Finding the biaxial strain in its plane at which BiSbTe3 (single layer) reaches a given mean nearest-neighbour distance

The question is this. At which biaxial strain in its plane does the mean nearest-neighbour distance of BiSbTe3 (single layer) reach 3.0521 Å, within 0.0010 Å? Calculations with PET-OMAD-S in UPET will answer it. Runs are possible at 0, +0.8, +1.6 and +3.2 %, and at no other setting.

We begin at 0 %. The result is 3.0389 Å. So far the result is too low. It is known that stretching a crystal usually moves its atoms apart. The search therefore moves to +0.8 %. The value there is 3.0453 Å.

The last two runs define a straight line. It meets the target at roughly +1.65 %. The closest setting available is +1.6 %, with a result of 3.0518 Å. This is within the tolerance. No further run is needed.